On the biaxial strain in the (001) plane required for a given in-plane stress of KNbO3 (cubic perovskite)

For KNbO3 (cubic perovskite), the biaxial strain in the (001) plane is sought at which the in-plane stress equals -6.14 GPa within a tolerance of 0.90 GPa. The calculations are done with CHGNet 0.3.0 in the chgnet package. Runs are possible at -2, -1, +1 and +2 %, and at no intermediate or other setting.

Starting at +1 %, the calculation gives 3.78 GPa. It is known that more stretching needs more tensile stress. As the value so far is too high, the next setting lies on the side this indicates, and the run at -2 % gives -8.45 GPa.

Drawing a straight line through the last two points puts the target near -1.4 %. The next run is therefore made at -1 %, the nearest available setting, and gives -4.11 GPa. The search ends without a setting that reaches -6.14 GPa within the tolerance. Between the neighbouring settings -2 % and -1 % the target is crossed, but neither result is close enough. Of the two, -1 % comes closest with -4.11 GPa. Interpolating linearly gives about -1.5 %.